## Screening crystals that contain indium for a prescribed density

Among 13 crystals that contain indium, we look for one with a density of 12.20 g/cm³ within 0.20 g/cm³. The density is calculated for one candidate at a time with PBEsol in GPAW 26.7.0.

The mean atomic mass is available for all candidates and appears in the following table.

| candidate | mean atomic mass (u) |
|---|---|
| InAgAu2 (P-6m2) | 154 |
| InCuSeS (I2_12_12_1) | 72 |
| Li6In5Cd (P3m1) | 61 |
| Ga3InSbAs3 (Amm2) | 84 |
| LiIn2Bi (Heusler) | 111 |
| In2Ni2Pd (P3m1) | 91 |
| AlInAs2 (Amm2) | 73 |
| Li2InCu (Heusler) | 48 |
| Sc2AlInN4 (Pmm2) | 36 |
| ZrHfInC (P-6m2) | 99 |
| MgTiIn2S6 (R3) | 49 |
| Al2GaIn2Sb5 (Cm) | 96 |
| InCuSn (P4mm) | 99 |

Earlier results for crystals that contain indium show that those with a higher mean atomic mass mostly have a higher density. This guides the choice among the candidates.

1. Candidate 1 is In2Ni2Pd. Its density is 9.35 g/cm³.
2. This result is too low, so the next candidate should have a higher mean atomic mass. It is InAgAu2, with a mean atomic mass of 154 u, and gives 12.09 g/cm³.

The crystal therefore meets the target. No further candidates were examined.